For ZnGeO3 (R-3), I want to know at which biaxial strain in the (11-20) plane the band gap equals 2.50 eV to within 0.01 eV. I run FLEUR MaX-R8.1 with LDA at a series of settings to find out. The starting point was a set of structures relaxed earlier with r2SCAN. For this question I am limited to the settings -2.25, -1.5, -0.75 and 0 %, and I cannot place runs between them.

My first calculation was at −2.25 %. The result is 2.54 eV.
Since the first value, taken at one end of the available settings, was too high, the remaining candidates all lie on a single side. Next comes −1.5 %, and it gives 2.50 eV.
This meets the target within the tolerance, so I concluded the search after two runs.